# Finding a target density of states near the Fermi level among crystals that contain silver

Which of 11 crystals that contain silver has a density of states near the Fermi level of 0.397 states/eV per atom, within 0.040 states/eV per atom? To find out, the density of states near the Fermi level is calculated for one candidate at a time with optB88-vdW in SIESTA 5.4.2. It should be kept in mind that the geometries come from a prior relaxation with PBE. The following table gives the known mean atomic mass of each candidate.

```
candidate,mean atomic mass (u)
Cu2AgAuSn2 (I4mm),111.56
AlCo2Ag (P-6m2),63.18
AlNiAg (I4mm),64.52
AgMo4 (Fmmm),98.33
AgPt (R-3m),151.48
Ag3Pt (P2/m),129.67
TiAgPd2 (Pmmn),92.14
CoAg (R-3m),83.40
Co3Ni4Ag (P2/m),64.93
Sr2AgAuP2 (P-6m2),90.34
TiCo2Ag (P-6m2),68.40
```

Since earlier results for crystals that contain silver show that a higher mean atomic mass mostly goes with a lower density of states near the Fermi level, the mean atomic mass of each candidate serves as a guide in choosing which one to try.

The first candidate is Sr2AgAuP2, and its density of states near the Fermi level comes out as 0.027 states/eV per atom.

Because the last value is too low, the next candidate should have a lower mean atomic mass. AlNiAg, at 64.52 u, is chosen and yields 0.393 states/eV per atom.

This crystal is therefore the one the search was looking for.